# The strain along [010] under uniaxial stress at which TaNbO5 (Pmc2_1) reaches the wanted transverse strain

You wanted to know what strain along [010] under uniaxial stress brings the transverse strain of TaNbO5 (Pmc2_1) to 0.132 %, give or take 0.020 %. I ran PBE calculations in VASP to find out. The set-up only allows runs at -1.5, -0.75, +0.75 and +1.5 %, so I can't check any intermediate values.

At -1.5 %, the starting point, the result was 0.275 %.

So far the value had come out too high. As a crystal that is stretched in one direction usually shrinks across it, the sensible next step was +0.75 %, and that run gave -0.117 %.

Drawing a straight line through the last two results gives about -0.68 % for the target. The closest setting I could use was -0.75 %, and there the result was 0.125 %.

That falls within the tolerance, so no further runs were needed.